Screening crystals of space group I4/mmm that contain oxygen for a given maximum zone-centre phonon frequency without LO shift

We searched 12 crystals of space group I4/mmm that contain oxygen for one with a maximum zone-centre phonon frequency without LO shift of 283.73 cm⁻¹, to within 10.00 cm⁻¹. Candidates were calculated one after the other with r2SCAN in VASP.

The table below lists the mean atomic mass of each candidate, which is already known.

```
candidate,mean atomic mass (u)
Sr4P2O,61
Mg2CdO3,35
Sr4As2O,74
Bi2SeO2,106
Y2TeO2,67
Cd2SiO4,45
Sr2SiO4,38
As2SeO2,52
Sr4Bi2O,112
VPb2O4,76
Sr4Sb2O,87
P2SeO2,35
```

Earlier results for crystals of space group I4/mmm that contain oxygen show that those with a higher mean atomic mass mostly have a lower maximum zone-centre phonon frequency without LO shift. We use this to guide the choice of candidates.

Starting with VPb2O4, we obtain a maximum zone-centre phonon frequency without LO shift of 535.76 cm⁻¹. Since the result is too high, we moved to a higher mean atomic mass and calculated Sr4Bi2O (112 u), obtaining 283.75 cm⁻¹. This crystal therefore meets the requirement, and no further candidates need to be calculated.